Strain normal to the plane of Al2GaIn3Sb6 (P-4m2) as a function of biaxial strain in the (001) plane

At what biaxial strain in the (001) plane does the strain normal to the plane of Al2GaIn3Sb6 (P-4m2) come to -1.15 %, within 0.20 %? Calculations with PBEsol in VASP 6.6.1 answer this. The runs are restricted to -2, -1, +1 and +2 %.

A first calculation at -2 % yields 2.10 %. It is known that a crystal that is stretched in a plane usually gets thinner across it. As the value obtained so far is too high, -1 % is chosen next and yields 1.06 %. A linear estimate places the target at about +1.1 %. The run at the nearest setting, +1 %, yields -1.09 %. The result matches the target of -1.15 % within the tolerance, so the search ends after three runs.